# The strain normal to the plane of Si (Ia-3) as a function of biaxial strain in the (001) plane, with a search for a target value

The question is which biaxial strain in the (001) plane brings the strain normal to the plane of Si (Ia-3) to -0.5 % within 0.1 %. I calculate this with PBE in VASP. Only the settings -2, -1, +1 and +2 % can be calculated here.

The first run, at -2 %, gives 1.0 %.

So far the result is too high, and a crystal that is stretched in a plane usually gets thinner across it. I therefore tried +1 % next and got -0.5 %. With this, the search is done. The result is within the tolerance, and it took two runs.